## Finding the pressure at which Ga3AlN4 (P3m1) reaches a target volume per atom

Calculations with PBEsol in VASP 6.6.1 were used to determine the pressure at which Ga3AlN4 (P3m1) attains a volume per atom of 10.654 Å³, within 0.050 Å³. Only the settings 0, 5, 10 and 20 GPa are accessible in the present set of runs.

A first calculation at 20 GPa results in 10.215 Å³.
At this stage the result was too low. It is known that pressure lowers the volume per atom, so 10 GPa was chosen next, giving 10.627 Å³.
Since this result is within the tolerance, no further runs were needed. In total, the search took two runs.